Using PBE+D3(BJ) in VASP, we will search for the biaxial strain in the (0001) plane at which the mean nearest-neighbour distance of MoSeS (P-3m1) comes to 2.418 Å, allowing a deviation of 0.001 Å. For this question, the allowed settings are -4.5, -3, -1.5 and 0 %. A run at any other setting is not possible.

As a first run, we take 0 %. This gives 2.444 Å.
So far the value is too high. Since stretching a crystal usually moves its atoms apart, the next setting should lie on the side this points to, so we try -3 %. It gives 2.425 Å.
Using a straight line through the two latest results, the estimate is about -4.1 %. The closest setting we can use is -4.5 %, and it yields 2.417 Å.
That is within the tolerance of the target, so the search is finished.